## Pressure needed for a given volume per atom in Ca2PI (R-3m)

This search looks for the pressure at which the volume per atom of Ca2PI (R-3m) comes to 25.5 Å³, to within 0.2 Å³. optB88-vdW calculations, run in CP2K 2026.2. Only 0, 2, 4 and 8 GPa are open for calculation.

At 0 GPa the result is 29.7 Å³.

As pressure lowers the volume per atom, a value that is too high calls for a step toward 4 GPa. That run gives 27.1 Å³.

A straight line through the last two runs reaches the target near 6.5 GPa. Nearest available setting 8 GPa gives 25.4 Å³.

The target is met within tolerance after three runs. No further runs.

For reference, the full sequence of runs is collected in the following table.

| pressure (GPa) | volume per atom (Å³) |
|---|---|
| 0 | 29.7 |
| 4 | 27.1 |
| 8 | 25.4 |